A target minimum direct gap of 1.58 eV for GeO2 (rutile), within 0.03 eV, is approached by varying the pressure, with each run computed using PBE in ABINIT 10.8.3. Runs could be performed at 0, 4, 8 and 12 GPa only.

At 0 GPa, a value of 1.15 eV is obtained. The value from the first run at an extreme setting was found to be too low, which left settings on one side only. 4 GPa was taken next and gave 1.36 eV. A straight line through the last two runs reaches the target at about 8.2 GPa. The nearest available setting, 8 GPa, gives 1.56 eV. This result is within the tolerance, so the search was concluded.